### Locating a crystal with a given band gap among crystals that contain lead

Which of 11 crystals that contain lead has a band gap of 0.451 eV, to within 0.090 eV? The band gap is calculated for one candidate at a time, with PBE in the unnamed code.

For each candidate the formation energy is known from earlier work, and the values are shown below.

| candidate | structure | formation energy (eV/atom) |
|---|---|---|
| ZnSnPb4Te6 | P-3m1 | -0.328 |
| NiPbC | half-Heusler | 1.523 |
| Li2Ta2PbO7 | I4/mmm | -2.435 |
| SnPb4Te2Se3 | Cm | -0.468 |
| TiSnPb2O6 | Pmm2 | -1.820 |
| PbTiO3 | P4mm | -2.317 |
| Si3Ge2PbC2 | P3m1 | 0.217 |
| Si2SnPbC2 | Imm2 | 0.237 |
| CdPbSe2 | P3m1 | -0.486 |
| ZrSnPb2O6 | P4/mmm | -1.883 |
| Sc2CuPbO6 | P-6m2 | -1.930 |

For crystals that contain lead, previous calculations suggest that as the formation energy rises, the band gap tends to fall. We choose the next candidate on that basis.

The first candidate is CdPbSe2, whose band gap comes out at 1.010 eV. To bring the value down, we pick a crystal with a higher formation energy: Si2SnPbC2, at 0.237 eV/atom. This gives 0.000 eV. A linear estimate from the last two results suggests a formation energy of about -0.086 eV/atom. Among those left, ZnSnPb4Te6 is nearest, with -0.328 eV/atom. Its result is 0.174 eV. Too low. A lower formation energy should help, so SnPb4Te2Se3 is next, with a formation energy of -0.468 eV/atom. It gives 0.410 eV. That matches the target of 0.451 eV within the tolerance, and the search is complete after four runs.